Finding the pressure at which GeC (wurtzite) reaches a target minimum direct gap

The aim of this numerical experiment is to find the pressure at which the minimum direct gap of GeC (wurtzite) reaches 3.02 eV, within 0.01 eV, using revPBE calculations in ABINIT. The structures used here were not relaxed in the present calculations but had previously been relaxed with PBEsol. The setup permits computations at 0, 1.5, 3 and 4.5 GPa, and no further settings are included in the series.

Starting at 0 GPa, we obtain 2.96 eV. The extreme setting used in the first run produced a value that was too low, which leaves only one side of the range open. The run with 1.5 GPa follows and gives 3.02 eV. That is close enough to the target, so the search stops at this point, having taken two runs.